PBE calculations with GPAW with local orbitals locate the thickness of a film with (100) faces giving MgSiO3 (C2/m) a minimum direct gap of 2.640 eV (tolerance 0.020 eV). Calculations are available only at 5.2, 10.4, 15.6 and 20.8 Å.

The first run, at 15.6 Å, gives 2.993 eV.
Since the result is too high and a single run fixes no direction, 20.8 Å is tried next and gives 3.014 eV.
Reversing direction to 10.4 Å yields 2.900 eV.
The step went the right way but not far enough, so 5.2 Å follows. It gives 2.644 eV.
The result lies within tolerance, so the search stops after four runs.

Runs are summarized below in the sequence in which they were carried out.

```
thickness (Å)  minimum direct gap (eV)
15.6                             2.993
20.8                             3.014
10.4                             2.900
5.2                              2.644
```